The target is a density of 4.060 g/cm³, with a tolerance of 0.100 g/cm³, and the candidates are 11 crystals of space group P6_3/m. Their density is calculated individually with r2SCAN in VASP. The candidates are listed below with their mean atomic mass, which is known beforehand.

| candidate | mean atomic mass (u) |
|---|---|
| Ge3P4 | 48.8 |
| LaCl3 | 61.3 |
| V3S4 | 40.2 |
| BCl3 | 29.3 |
| Sc3Ru2 | 67.4 |
| Sn3Sb4 | 120.5 |
| SiSb2O7 | 38.4 |
| SiAs2O7 | 29.0 |
| Lu3Ru2 | 145.4 |
| SiP2O7 | 20.2 |
| Ge3As4 | 73.9 |

Among crystals of space group P6_3/m, a higher mean atomic mass has mostly gone with a higher density in earlier results, and the choice is made accordingly. Ge3As4 is calculated first and gives 4.555 g/cm³. The result exceeds the target. The next candidate is therefore Sc3Ru2, whose mean atomic mass is lower at 67.4 u. Its result is 5.653 g/cm³. Contrary to expectation, the calculation for Sc3Ru2 moves the result away from the target. The mean atomic mass is therefore not decisive by itself. The search is continued. Since the value is too high, the search moves to a lower mean atomic mass and takes V3S4 (40.2 u), which yields 4.034 g/cm³. Since this crystal matches the target of 4.060 g/cm³, the search concludes with it.